Problem: which of 10 crystals of space group P3m1 has a shear modulus of 33 GPa, within 1 GPa? We calculate the shear modulus one candidate at a time, with PBEsol in ABINIT.

We already know the mean nearest-neighbour distance for every candidate from earlier calculations. They are collected in the following table.

| candidate | mean nearest-neighbour distance (Å) |
|---|---|
| YGaN2 | 2.020 |
| YScN2 | 2.174 |
| Zn3CdSeS3 | 2.360 |
| MgZn2TeS2 | 2.411 |
| Zn3HgSe2S2 | 2.383 |
| In6SbP5 | 2.570 |
| GaInBP3 | 2.196 |
| Al3As2P | 2.411 |
| YAlN2 | 1.978 |
| Ga6SbP5 | 2.379 |

We can use a trend found in earlier results for crystals of space group P3m1. In these crystals, the shear modulus is mostly lower where the mean nearest-neighbour distance is larger. That guides our choice.

The search begins with MgZn2TeS2, which gives 24 GPa. The last result lies below the target. We pick YScN2, since its mean nearest-neighbour distance of 2.174 Å is smaller. Its result is 51 GPa. From the last two points, a straight line predicts a mean nearest-neighbour distance of roughly 2.332 Å. The nearest remaining crystal is Zn3CdSeS3, with 2.360 Å. It yields 28 GPa. That value is too low. A smaller mean nearest-neighbour distance should help, so we try GaInBP3 (2.196 Å). The result is 45 GPa. Step one is to fix the range. By the search rule and the results so far, the mean nearest-neighbour distance of the wanted crystal lies between 2.196 Å and 2.360 Å. Step two is to compare the untried candidates with this range. No candidate falls within it. The closest result stays with Zn3CdSeS3, at 28 GPa.